# The volume per atom of Pt2SnPb7 (Cm) as a function of biaxial strain in the (001) plane

The aim here is to find the biaxial strain in the (001) plane at which the volume per atom of Pt2SnPb7 (Cm) reaches 26.38 Å³, within 0.03 Å³. The calculations use PBEsol in VASP. Calculations were possible only at -1, -0.5, 0, +0.5 and +1 %.

Our first run is at +1 %, and it comes out at 26.66 Å³.

The value so far is too high. Since stretching a crystal usually gives it more volume, the next setting should lie on the side that corrects this, so we try 0 %, which gives 26.40 Å³. Since the result now agrees with the target within the tolerance, no further runs are needed.